## Choosing the biaxial strain in the (0001) plane that gives WSeS (P6_3mc) a target band gap

Using VASP and r2SCAN+D3(BJ), we search for the biaxial strain in the (0001) plane at which WSeS (P6_3mc) reaches a band gap of 1.075 eV within 0.010 eV. Calculations are available only at the following settings: -1, 0, +1 and +2 %.

A first calculation at 0 % returns 1.051 eV. One run cannot show whether to increase or decrease the setting, and the value is too low. At +2 % we obtain 0.857 eV.

The last step took us away from the target. At -1 %, on the other side, the result is 1.081 eV. Since this result is within the tolerance of the target, no further run is needed.